This search identifies, among 11 crystals of space group P3m1 that contain ruthenium, a crystal whose degree of spin polarisation near the Fermi level equals 18.24 % within 2.00 %, calculating one candidate at a time (PBEsol, VASP 6.6.1). Each candidate's mean atomic mass is available beforehand:

| candidate | mean atomic mass (u) |
|---|---|
| Co3Ni2Ru | 65.88 |
| Co2NiRu | 69.41 |
| MnCoRu2 | 79.00 |
| NbCo3Ru2 | 78.64 |
| CoCu2Ru | 71.77 |
| CrRu2WN4 | 61.75 |
| Co3Rh3Ru2 | 85.96 |
| CoRu6Mo3 | 95.32 |
| Co2RhRu | 80.46 |
| CoRuMo2 | 87.98 |
| Co8NiRu | 63.12 |

Among crystals of space group P3m1 that contain ruthenium, a higher mean atomic mass has mostly gone with a lower degree of spin polarisation near the Fermi level in earlier results, and this guides the search.

NbCo3Ru2 is tried first, with a degree of spin polarisation near the Fermi level of 7.11 %. Too low. A lower mean atomic mass is needed, so CoCu2Ru (mean atomic mass 71.77 u) is calculated, giving 18.97 %. The search stops here: this is the crystal sought.